Problem: at which pressure does the minimum optical phonon frequency of TiAl3 (I4/mmm) reach 216 cm⁻¹, within 1 cm⁻¹? We answer this with PET-OMAD-S calculations in UPET. Calculations are available only at the following settings: 0, 1.5, 3, 4.5 and 6 GPa.

We begin at 3 GPa and obtain 211 cm⁻¹. One run cannot show whether to increase or decrease the setting, and the value is too low. At 6 GPa we obtain 220 cm⁻¹.

Fitting a straight line to the last two results puts the target at roughly 4.7 GPa. Running at 4.5 GPa, the nearest setting, gives 216 cm⁻¹. This is within the tolerance, so the search ends.